Using VASP 6.6.1 with MS2, I searched for the biaxial strain in the (001) plane at which the band gap of Sc2AlN3 (Immm) comes to 0.85 eV, within 0.01 eV. The settings we could run are -0.5, 0, +0.5 and +1 %. Nothing in between was computed.

Run 1 at +1 % comes out at 0.88 eV. First run: an extreme setting, and the value is too high. There is nothing further out in that direction, so the search moves the other way. 0 % gives 0.82 eV. Drawing a straight line through the last two results puts the target near +0.50 %. I ran the nearest setting, +0.5 %, and got 0.85 eV. Close enough to the target of 0.85 eV. Done after three runs.